Which of 12 crystals of the CsCl type has a maximum zone-centre phonon frequency without LO shift of 153.58 cm⁻¹, within 4.00 cm⁻¹? The maximum zone-centre phonon frequency without LO shift is calculated for one candidate at a time, with optB88-vdW in VASP 6.6.1.

The table below gives the volume per atom for each candidate. The values come from earlier calculations.

| candidate | volume per atom (Å³) |
|---|---|
| FeRh | 13.50 |
| YZn | 22.55 |
| ZrRh | 17.82 |
| ZrRu | 17.42 |
| NbMo | 16.79 |
| ZnRh | 13.77 |
| WMo | 15.99 |
| FeCo | 11.34 |
| YRh | 20.01 |
| TiFe | 12.74 |
| TiRh | 14.93 |
| TaMo | 16.82 |

Earlier results for crystals of the CsCl type help here. In these, the maximum zone-centre phonon frequency without LO shift is mostly lower when the volume per atom is larger.

The calculation for YRh comes first. It gives a maximum zone-centre phonon frequency without LO shift of 140.61 cm⁻¹. That is too low. So a crystal with a smaller volume per atom is next: ZrRh, with 17.82 Å³. It gives 153.54 cm⁻¹. ZrRh gives 153.54 cm⁻¹, within the tolerance. Done after two runs.